Search among crystals of space group F-43m that contain selenium for a given density

The question is which of 9 crystals of space group F-43m that contain selenium reaches a density of 5.59 g/cm³, with a tolerance of 0.03 g/cm³. Candidates are calculated individually with r2SCAN in the unnamed plane-wave code. The candidates and their known mean atomic mass are as follows.

| candidate | mean atomic mass (u) |
|---|---|
| LiAlNi4Se8 | 64.3 |
| LiAlCo4Se8 | 64.4 |
| LiInCo4Se8 | 70.7 |
| LiScCo4Se8 | 65.7 |
| Cu8SeO3 | 52.9 |
| Ta4AlTe4Se4 | 121.3 |
| In5AuSe8 | 100.2 |
| Al5CuSe8 | 59.3 |
| LiIn5Se8 | 86.6 |

Among crystals of space group F-43m that contain selenium, a higher mean atomic mass has mostly gone with a higher density in earlier results. The choice of candidates follows this trend. The first candidate is Ta4AlTe4Se4, with a density of 7.93 g/cm³. To bring the value down, Al5CuSe8 is calculated next, with a lower mean atomic mass of 59.3 u. It yields 4.71 g/cm³. Joining the two most recent results by a straight line indicates a mean atomic mass of about 76.2 u. Among those left, LiInCo4Se8 (70.7 u) lies nearest and gives 6.01 g/cm³. On a linear estimate, the target corresponds to a mean atomic mass of about 67.0 u. Among the candidates not yet tried, LiScCo4Se8 is closest with 65.7 u. Its result is 5.59 g/cm³. This crystal is the one that was looked for, and the search ends here.